Target: a minimum direct gap of 1.14 eV (tolerance 0.01 eV) for Si5Ge3 (P3m1), adjusted through the biaxial strain in the (0001) plane. Method: GLLB-SC, GPAW 26.7.0. Atomic positions and cell parameters were taken from earlier relaxations with PBEsol. The computed settings are restricted to -1.5, -1, -0.5 and 0 %.

Starting at 0 %, the calculation gives 0.99 eV. An end setting was used first and its value is too low. Only one side is left to search, and −1 % comes next, with 1.14 eV. The result agrees with the target of 1.14 eV within the tolerance, so no further runs were made.